The target is a density of 9.42 g/cm³ for In3Cu2Ag5 (Pm), to within 0.03 g/cm³. Runs with r2SCAN in the unnamed code at different values of the pressure are used to locate it. The calculations are restricted to the following settings: 0, 1.5, 3 and 6 GPa.

We begin at 0 GPa, which yields 9.09 g/cm³. With the value too low, the choice of the next setting follows from the fact that pressure raises the density. Accordingly, 3 GPa is tried next, and it yields 9.41 g/cm³. This lies within the tolerance, which completes the search.